To find the strain along [0001] under uniaxial stress that gives V3W4N7 (P3m1) a transverse strain of −0.199 % (within 0.040 %), I ran UPET with PET-OMat-S at several settings. The calculations can only be done at -1.6, -0.8, +0.8 and +1.6 %, so those are the values to pick from.

The starting point was −1.6 %, which gave 0.409 %.

The value is too high. From physics, a crystal that is stretched in one direction usually shrinks across it. So the next run uses +0.8 %. The result is −0.197 %.

This lies within the tolerance of the target. The search took two runs.